Using CP2K 2026.2 and PBEsol, we sought the biaxial strain in the (001) plane at which the density of CrB (Cmcm) comes to 6.25 g/cm³, with a tolerance of 0.01 g/cm³. The possible settings are -1.6, -0.8, 0, +0.8 and +1.6 %, and no others.

First result: 6.32 g/cm³, at +0.8 %. +1.6 % is run next, because the value is too high and stretching a crystal usually lowers its density. It gives 6.25 g/cm³. That matches 6.25 g/cm³ within tolerance, so the search stops here, after two runs.